Crystals that contain magnesium and their band gaps: finding the one we needed

Here the task was to find, among 11 crystals that contain magnesium, a crystal with a band gap of 1.459 eV (tolerance 0.100 eV). We worked through them one by one with r2SCAN calculations in VASP. From earlier calculations we already had the mean nearest-neighbour distance of each candidate, listed below.

```
candidate,mean nearest-neighbour distance (Å)
Mg4PbSb2P2 (P4/mmm),2.6787
MgSi2B2 (Pnnm),2.0866
MgAlAu (half-Heusler),2.6763
RbMgBi (P4/nmm),3.2585
Mg2Cu (P6_222),2.6754
MgZrN2 (R-3m),2.2384
Mg5TeSe3S (Imm2),2.5671
Mg3ZnO4 (Pm-3m),2.1095
Mg3ZnO4 (P3m1),1.9696
Sr3MgO4 (Pm-3m),2.5067
LuMgZn2 (Heusler),2.8869
```

Earlier results for crystals that contain magnesium showed that those with a larger mean nearest-neighbour distance mostly had a smaller band gap. We used that to guide the choice.

1. We started with Mg3ZnO4 (P3m1), which gave 2.690 eV.
2. With the result above the target, we chose MgZrN2, which had a larger mean nearest-neighbour distance at 2.2384 Å, and got 1.439 eV.

That result met the target, and we were done after two runs.